At which biaxial strain in the (0001) plane does the minimum direct gap of NaCNO (R3m) reach 8.409 eV, within 0.004 eV? Calculations with GLLB-SC in GPAW answer this. Before these calculations, the crystal structures were relaxed with r2SCAN. The available runs use -1, 0, +1 and +2 %, and nothing lies in between.

We start at 0 % and obtain 8.384 eV.

This is too low, and a single run does not show which way to go. A second run at +1 % gives 8.409 eV. The search ends here, since the result matches 8.409 eV within the tolerance.